The question is which share of Si replaced by Sn brings the mean nearest-neighbour distance of Si3GeO8 (Immm) to 1.88 Å, within 0.01 Å. Calculations with PBE in VASP answer it. Runs are possible only at 0, 33.3, 66.7 and 100 %.

Starting at 0 % yields 1.79 Å.

The first setting lay at the edge of the range. The resulting value was too low. The search could only continue in one direction. It continued with 33.3 %. The value there is 1.84 Å.

Fitting a straight line to the last two points puts the target at about 60 %. The run at 66.7 %, the nearest option, gives 1.88 Å.

This is close enough to 1.88 Å. The search is complete.

All runs appear below in the order in which they were made.

```
share replaced (%),mean nearest-neighbour distance (Å)
0,1.79
33.3,1.84
66.7,1.88
```